# Crystals of space group C2/m that contain oxygen: looking for a chosen band gap

Which of 9 crystals of space group C2/m that contain oxygen has a band gap of 4.5 eV, within 0.1 eV? We calculate the band gap one candidate at a time with revPBE in FLEUR MaX-R8.1. All calculations start from structures relaxed with PBE.

The following table gives the known mean atomic mass of each candidate.

| candidate | mean atomic mass (u) |
|---|---|
| AlGaO3 | 29 |
| Al2O3 | 20 |
| TiSiSn2O8 | 37 |
| Mg6ZnCdO8 | 28 |
| Zr2TiSiO8 | 32 |
| LiNbO3 | 30 |
| Sr2TaSnO6 | 57 |
| Ga2O3 | 37 |
| Sr2RuSnO6 | 49 |

For crystals of space group C2/m that contain oxygen, earlier calculations suggest that the mean atomic mass and the band gap tend to move in opposite directions: a higher mean atomic mass mostly means a smaller band gap. That guides which candidate to try.

To start, we calculate LiNbO3 and get 3.7 eV.

Too low a value calls for a lower mean atomic mass. The candidate Mg6ZnCdO8, with 28 u, is calculated next and gives 2.6 eV.

The step to Mg6ZnCdO8 went against expectations and away from the target. The mean atomic mass alone does not decide the outcome, and we continue from here. A lower mean atomic mass is sought because the last value is too low. The candidate Al2O3 (20 u) is taken and gives 4.6 eV.

That matches the target of 4.5 eV, and the search ends after three runs.